Matching a wanted elastic constant C13 within crystals of space group R3m

The elastic constant C13 should be 127.8 GPa, within 7.0 GPa. Candidates: 13 crystals of space group R3m, calculated in turn with SevenNet-l3i5 in SevenNet. Each candidate's mean nearest-neighbour distance is already known from earlier calculations, as listed below.

| candidate | mean nearest-neighbour distance (Å) |
|---|---|
| NbSiC2 | 1.97 |
| CdSnSb2 | 2.84 |
| Y2ScAl2N5 | 2.03 |
| Y2ScInN4 | 2.37 |
| Si11Ge3 | 2.38 |
| YTaCu8Ag2 | 2.57 |
| Li3SbTe3S | 2.55 |
| Co4Ni2Rh | 2.47 |
| Zr2Hf3NO4 | 2.24 |
| Mg3Al2O6 | 1.94 |
| MgPbSeS | 2.78 |
| HfTi3TaN5 | 2.16 |
| Ga2In3AsP4 | 2.47 |

For crystals of space group R3m, earlier results link mean nearest-neighbour distance and elastic constant C13: where the mean nearest-neighbour distance is larger, the elastic constant C13 is mostly lower. This sets the order of the search.

1. Run 1, Zr2Hf3NO4: 256.6 GPa.
2. Too high. MgPbSeS, whose mean nearest-neighbour distance is 2.78 Å, is larger in mean nearest-neighbour distance and gives 36.6 GPa.
3. From the last two results on a straight line, the target lies at about 2.56 Å in mean nearest-neighbour distance. The run on YTaCu8Ag2 (2.57 Å) gives 99.3 GPa.
4. The result is too low. Moving to a smaller mean nearest-neighbour distance, Co4Ni2Rh at 2.47 Å gives 128.9 GPa.

This crystal matches the target within the tolerance, which ends the search after four runs.